Runs with SevenNet-l3i5 in SevenNet were carried out on TiMoSnC (Pmm2) to find the pressure that gives a density of 6.591 g/cm³, within 0.020 g/cm³. For this question, results can be obtained at 0, 1.5, 3 and 6 GPa only.

A first run was made at 0 GPa, giving 6.420 g/cm³. With the value so far being too low, the search is moved towards 3 GPa, because pressure raises the density. This run gives 6.597 g/cm³. The result lies within the tolerance of the target, and no further runs are made. In total, two runs were required. By interpolation between the runs, a value of exactly 6.591 g/cm³ is expected at about 2.90 GPa.